At which thickness of a film with (001) faces does the work function of Ir (fcc) reach 5.93 eV, within 0.01 eV? I answer this question with calculations using optB86b-vdW in VASP. The atomic positions and cell shapes are those obtained by an earlier relaxation with PBEsol. The available data are limited to the settings 3.8, 7.7, 11.5 and 15.3 Å.

I started the search at 7.7 Å, where the value comes out as 5.80 eV. The result falls short of the target. To learn which way to proceed, I ran a second calculation at 15.3 Å, with the result 5.77 eV.

The direction was wrong. On the other side, at 3.8 Å, I find 5.93 eV. With this result inside the tolerance, no further runs are needed. The search took three runs.

I summarise the runs of this section in the table below, keeping the order in which they were done.

| thickness (Å) | work function (eV) |
|---|---|
| 7.7 | 5.80 |
| 15.3 | 5.77 |
| 3.8 | 5.93 |